Which of 10 films that contain mercury has an ionisation energy of 6.4 eV, within 0.1 eV? We calculate the ionisation energy with LAK in VASP, one candidate at a time. The atomic positions and cell shapes were relaxed in advance, using PBEsol. Earlier calculations give us a starting point: the band gap of each candidate, shown in the table below.

```
candidate	crystal structure	film	band gap (eV)
HgCdTe2(11-20)	R3m	6.9 Å	1.306
Hg2SeS(110)	–	9 Å, S at the surface	0.889
CdHgTeSe(11-20)	–	9 Å, Se at the surface	1.062
CdHgS2(11-20)	R3m	8.3 Å	1.645
Cd2Hg3Te4Se(100)	Imm2	6.8 Å	1.272
CdHgTeS(11-20)	P3m1	8.7 Å	1.440
Zn3HgS4(010)	Cm	5.8 Å	2.695
ZnHg4Se5(11-20)	R3m	8.5 Å	1.113
HgSe(110)	–	9 Å, Se at the surface	0.870
Hg2TeSe(110)	–	9 Å, Te at the surface	0.770
```

For films that contain mercury, earlier results point to a simple trend: the band gap and the ionisation energy tend to rise together, so a larger band gap mostly means a higher ionisation energy. That trend guides our choice.

Our first calculation is for Cd2Hg3Te4Se(100), with a result of 5.2 eV.

Too low. The next candidate should have a larger band gap, so we pick Zn3HgS4(010), with 2.695 eV, and get 6.4 eV.

With that, this crystal meets the target of 6.4 eV, and no further candidates need checking.